For MgZn2O3 (Cm), we seek the biaxial strain in the (001) plane giving an in-plane stress of 1.318 GPa, with a tolerance of 0.300 GPa, from LDA calculations carried out in Quantum ESPRESSO. Calculations are available only at -1.5, -0.75, +0.75 and +1.5 %.

Starting at +1.5 %, we obtain 2.710 GPa.

The value so far is too high. Since more stretching needs more tensile stress, the next run used -0.75 %, which gave -1.352 GPa.

The linear estimate from the last two runs places the target near +0.73 %. We run at +0.75 %, the closest available setting, and obtain 1.383 GPa.

With this, the search for 1.318 GPa is complete after three runs.